Which of the 8 crystals that contain molybdenum has a maximum zone-centre phonon frequency without LO shift of 216 cm⁻¹, within 20 cm⁻¹, is found by calculating candidates in turn with MACE-MPA-0 in MACE 0.3.16.

For each candidate, the mean nearest-neighbour distance is already available from previous calculations:

| candidate | mean nearest-neighbour distance (Å) |
|---|---|
| TiCuMo (half-Heusler) | 2.58 |
| MnMoN2 (P-6m2) | 2.10 |
| Nb3MoSi4 (Pm) | 2.50 |
| Ti5Mo2C3N4 (Cm) | 2.10 |
| FeMoSbP (P3m1) | 2.42 |
| CrMo3C2N2 (P-3m1) | 2.12 |
| NbMoN2 (Imm2) | 2.18 |
| HfMo3N4 (P4/mmm) | 2.14 |

Among crystals that contain molybdenum, a larger mean nearest-neighbour distance has mostly gone with a lower maximum zone-centre phonon frequency without LO shift in earlier results. The search uses this as a guide. The search begins with Ti5Mo2C3N4, which gives 637 cm⁻¹. The value is above the target. The next candidate, TiCuMo, has a larger mean nearest-neighbour distance of 2.58 Å and yields 161 cm⁻¹. The linear estimate from the last two results is a mean nearest-neighbour distance of about 2.52 Å. The closest remaining candidate is Nb3MoSi4, at 2.50 Å, which gives 369 cm⁻¹. The search ends without a match. From the results so far and the rule that guided the search, the wanted crystal should have a mean nearest-neighbour distance between 2.50 Å and 2.58 Å, but none of the untried candidates falls in that interval. The closest result was that of TiCuMo, at 161 cm⁻¹.